The target was a formation energy of -1.5741 eV/atom, within 0.0500 eV/atom, among 15 crystals that contain arsenic. Calculations used PBEsol in SIESTA 5.4.2, one candidate at a time. The table below gives the known mean atomic mass of every candidate.

| candidate | structure | mean atomic mass (u) |
|---|---|---|
| AlGaInAs3 | Pmm2 | 72.7 |
| AgAsSe2 | P3m1 | 85.2 |
| FeAs | Pnma | 65.4 |
| Mn2PtRuAs2 | Pmn2_1 | 92.6 |
| AlGa2InAsP3 | Ima2 | 56.1 |
| Nb3Si4As2 | C222 | 60.1 |
| AlBiAsP | Cc | 85.5 |
| NbAsS4 | I-4 | 49.3 |
| Ga2SbAs2P | Cm | 73.7 |
| GaIn2Sb2As | Imm2 | 103.0 |
| PbSbAsO6 | P312 | 55.5 |
| Al2Ga4SbAs5 | Pm | 69.1 |
| AgAsF4 | Pmn2_1 | 43.1 |
| CdGeAs2 | I-42d | 83.7 |
| AlInAsP | Pmm2 | 61.9 |

The choice of candidates followed a trend seen in earlier results for crystals that contain arsenic: where the mean atomic mass was higher, the formation energy was mostly higher as well.

1. First, PbSbAsO6 was calculated. Its formation energy came out as -1.3455 eV/atom.
2. Above target, so the search moved to a lower mean atomic mass: NbAsS4 (49.3 u) gave -0.3901 eV/atom.
3. Against expectation, NbAsS4 moved the result away from the target, showing that the mean atomic mass did not account for everything. The search continued. Since the value exceeded the target, AgAsF4 was chosen for its lower mean atomic mass of 43.1 u. Its result was -1.6054 eV/atom.

It matched -1.5741 eV/atom within the tolerance, which identified it as the crystal looked for. The search took three runs.